## Finding the biaxial strain in its plane at which Bi2Se3 (single layer) reaches the wanted minimum direct gap

This report tracks a search for the biaxial strain in its plane that brings the minimum direct gap of Bi2Se3 (single layer) to 1.978 eV within 0.010 eV, using GLLB-SC in GPAW 26.7.0. Structures come from an earlier relaxation with PBE. Only the settings 0, +1, +2 and +3 % are available for runs.

The first result, at +1 %, is 2.050 eV. The value is too high, but a single run cannot tell which way to move. At +3 % we get 1.909 eV. The last two runs, joined by a straight line, point to about +2.0 %. The nearest setting available is +2 %, which gives 1.981 eV. This is close enough to the target, and the search ends after three runs.